**Looking through crystals of space group P-6m2 that contain vanadium for a target value of shear modulus**

Using UPET with PET-OMAD-S, candidates among 11 crystals of space group P-6m2 that contain vanadium are calculated one by one until one has a shear modulus of 48.83 GPa, within 5.00 GPa.

The table below gives the formation energy of the candidates as found in earlier calculations.

| candidate | formation energy (eV/atom) |
|---|---|
| ScTi6V | 0.11 |
| Ta2Nb2VN5 | -1.33 |
| TaVN2 | -1.33 |
| V3MoN4 | -1.23 |
| VMo3N4 | -0.77 |
| Ta2V2CN3 | -1.00 |
| TaVC2 | -0.49 |
| TiVC2 | -0.49 |
| HfVN2 | -1.49 |
| V4AsPC2 | -0.72 |
| VW3N4 | -0.62 |

Among crystals of space group P-6m2 that contain vanadium, a higher formation energy mostly goes with a lower shear modulus, according to earlier results. The choice follows this.

Run 1 is VMo3N4. Result: 159.08 GPa. To bring the value down, ScTi6V is chosen (formation energy 0.11 eV/atom, higher). Result: 46.99 GPa. This crystal fits the target, and the search ends after two runs.